Using PBE+D3(BJ) in GPAW, I searched for the biaxial strain in the (0001) plane at which AlGa2InSe4 (P3m1) has an effective hole mass of 0.19 mₑ, to within 0.01 mₑ. The available runs cover -2, -1, 0, +1 and +2 % and nothing in between.

The run at 0 % comes out at 0.28 mₑ.

The value is too high. With a single run I cannot tell the direction, so I make a second run at +2 %, which gives 0.19 mₑ.

That is within the tolerance, so I ended the search here after two runs.